**Screening crystals of space group Pm-3m that contain oxygen by lattice parameter a**

The search covers 9 crystals of space group Pm-3m that contain oxygen and looks for a lattice parameter a of 4.879 Å ± 0.040 Å. Each candidate gets its own SevenNet-0 calculation in SevenNet 0.13.0.

The table gives the known mean atomic mass of each candidate.

```
candidate  mean atomic mass (u)
Ca3InO                     50.2
Ba3InO                    108.6
Mg3CuO4                    25.1
Mg3ZnO4                    25.3
BaCa3O                     54.7
Mg3CdO4                    31.2
Na3IO                      42.4
Sr3PbO4                    66.8
NbO                        54.5
```

In crystals of space group Pm-3m that contain oxygen, a higher mean atomic mass usually comes with a larger lattice parameter a, according to earlier results. The search relies on this.

The first calculation treats Sr3PbO4 and yields 5.226 Å. The result exceeds the target. We move to a lower mean atomic mass and pick Ca3InO (50.2 u), which gives 4.868 Å. This crystal meets the target of 4.879 Å. The search ends after two runs.